## InAs (zinc blende): adjusting share of In replaced by Ga to reach a required mean nearest-neighbour distance

At which share of In replaced by Ga does the mean nearest-neighbour distance of InAs (zinc blende) reach 2.566 Å, within 0.005 Å? This is answered by calculations with PBE in VASP. Only the settings 0, 25, 50, 75 and 100 % can be computed.

At 75 %, the starting point, the result is 2.525 Å. The value is below the target. Since a single point gives no direction, a second run follows at 25 %. It gives 2.581 Å. A linear estimate gives about 38 %. The next run uses the nearest available setting, 50 %, and yields 2.554 Å. The target of 2.566 Å falls between the results of two adjacent settings, 25 % and 50 %. Both miss the tolerance. The nearer result belongs to 50 % and is 2.554 Å. On a straight line between the two results, the target is reached at about 39 %.